The question is which of 13 crystals of two elements has a Debye temperature of 712.54 K, within 10.00 K. The Debye temperature is calculated with PBE in VASP, one candidate at a time. The mean atomic mass of each candidate is already known and listed below.

| candidate | mean atomic mass (u) |
|---|---|
| SnO (rock salt) | 67.4 |
| GeTe (R3m) | 100.1 |
| YMg (CsCl type) | 56.6 |
| In2O3 (R-3c) | 55.5 |
| YAg (CsCl type) | 98.4 |
| PtP2 (C2/c) | 85.7 |
| MnSi2 (I4/mmm) | 37.0 |
| NaPt2 (cubic Laves) | 137.7 |
| ErS (rock salt) | 99.7 |
| HfCo (CsCl type) | 118.7 |
| NaTl2 (P6/mmm) | 143.9 |
| SnSe2 (I-42d) | 92.2 |
| ZnS (P6_3mc) | 48.7 |

Among crystals of two elements, a higher mean atomic mass mostly goes with a lower Debye temperature, according to earlier results. The search uses this trend to pick the next candidate.

YMg comes first and gives 274.01 K.

The value is too low, which points to a lower mean atomic mass. The next candidate, MnSi2 at 37.0 u, gives 707.54 K.

The search therefore ends here, with this crystal as the one sought.